# Effect of share of In replaced by Lu on the mean nearest-neighbour distance of GaIn3O6 (R3)

Goal: find the share of In replaced by Lu at which GaIn3O6 (R3) has a mean nearest-neighbour distance of 2.0728 Å, within 0.0010 Å. We use PBE+D3 calculations in CP2K. The data set covers 0, 33.3, 66.7 and 100 % and no other settings.

At 66.7 %, the first run gives 2.0875 Å.

The result is above the target. A second run at 33.3 % shows the direction. It gives 2.0766 Å.

The last step went the right way but not far enough. The next run is at 0 %, further on. It gives 2.0722 Å.

The result is within the tolerance, so no further run is needed.